Goal for Si11Ge (Cm): find the biaxial strain in the (001) plane at which its volume per atom reaches 19.75 Å³, within 0.04 Å³. We calculate this with Tersoff in LAMMPS 22 Jul 2025. The available settings are limited to -2.4, -1.6, -0.8 and 0 %, and the answer must be sought among these.

Run 1 at -1.6 % gives 19.84 Å³. With the value too high and knowing that stretching a crystal usually gives it more volume, we step over to -2.4 %. That run gives 19.64 Å³. Between -2.4 % and -1.6 %, which sit next to each other among the available settings, the result passes through 19.75 Å³, but neither run lands within the tolerance. We keep -1.6 % as the closest, at 19.84 Å³. Drawing a straight line between the two gives about -1.96 % for the target.